At what strain along [001] under uniaxial stress does the band gap of BaCaCl2F2 (P4mm) come to 5.44 eV, within 0.01 eV? To answer this, we ran calculations with PBE+D3 in PySCF 2.15.1 at a sequence of settings. The structures used here were relaxed beforehand with LDA. Only the settings -1.6, -0.8, 0, +0.8 and +1.6 % were available for runs, and no values between them have been computed.

A first run at 0 % yielded 5.37 eV. As the value fell short of the target and one point could not show the way, we added a run at +0.8 %, which returned 5.34 eV. A linear estimate from the latest two points places the target at roughly -1.87 %, and the run at the nearest setting, -1.6 %, returned 5.43 eV. This lies within the tolerance, so the search ended here after three runs.